A target minimum direct gap among crystals of space group I4_1/amd

The task: find one of 11 crystals of space group I4_1/amd whose minimum direct gap is 5.61 eV, within 0.20 eV. We calculate candidates one by one with LDA in SIESTA 5.4.2.

Earlier calculations give the formation energy of each candidate. The table lists them.

| candidate | formation energy (eV/atom) |
|---|---|
| ZrO2 | -3.847 |
| BSbO4 | -2.008 |
| ZrHfO4 | -3.970 |
| Si2Ge | 0.010 |
| NbBO4 | -3.156 |
| TaBO4 | -3.290 |
| HfSiO4 | -3.636 |
| SiO2 | -3.061 |
| HfO2 | -3.944 |
| SiGe2 | 0.011 |
| ScAlN2 | -2.091 |

For crystals of space group I4_1/amd, earlier results link the two properties: when the formation energy is higher, the minimum direct gap is mostly smaller. We choose candidates with this in mind.

Si2Ge goes first. It gives 0.38 eV. Too low. HfSiO4 has a lower formation energy, -3.636 eV/atom. Its result is 5.73 eV. This is the crystal we are looking for, so the search ends.